## Screening crystals that contain lithium for a target mean nearest-neighbour distance

We look among 10 crystals that contain lithium for one with a mean nearest-neighbour distance of 2.0052 Å, within 0.0400 Å. The mean nearest-neighbour distance is calculated for one candidate at a time, with PBEsol in the unnamed code.

The known mean atomic masses of the candidates are as follows.

| candidate | structure | mean atomic mass (u) |
|---|---|---|
| NaLiO2 | P6_3/mmc | 15.48 |
| Li2F | CdI2 type | 10.96 |
| Sr2Li2SeSF2 | P4mm | 42.27 |
| Sr2LiPt | R3m | 94.32 |
| Li4CuF5 | I4/mmm | 18.63 |
| LiSc2Ir | Heusler | 72.27 |
| LiCd3 | Cu3Au type | 86.04 |
| CaLi2 | P6_3/mmc | 17.99 |
| LiTaO3 | cubic perovskite | 47.18 |
| LiBiSe3 | R-3c | 90.57 |

Earlier results for crystals that contain lithium show that a higher mean atomic mass mostly goes with a larger mean nearest-neighbour distance. This guides the choice.

For Sr2Li2SeSF2, the first candidate, the mean nearest-neighbour distance is 2.4601 Å.

Since the value is too high, we try Li2F. Its mean atomic mass of 10.96 u is lower. The result is 2.0204 Å.

This crystal is the one sought, and the search stops.